**Dependence of the lattice parameter a of LaB6 (Pm-3m) on pressure, with a search for a set value**

The question addressed here is at which pressure the lattice parameter a of LaB6 (Pm-3m) equals 4.0598 Å to within 0.0030 Å. Calculations with PBEsol in the unnamed plane-wave code are used to answer it. The available runs are restricted to the settings 0, 2.5, 5 and 10 GPa.

The initial run is made at 0 GPa and gives 4.1300 Å. It is known that pressure usually shortens the lattice parameters. With the present value too high, the appropriate next setting is 5 GPa, and it gives 4.0937 Å. A linear estimate from the last two runs places the target near 9.7 GPa. The closest setting available, 10 GPa, yields 4.0609 Å. This lies within the tolerance, and the search is complete after three runs.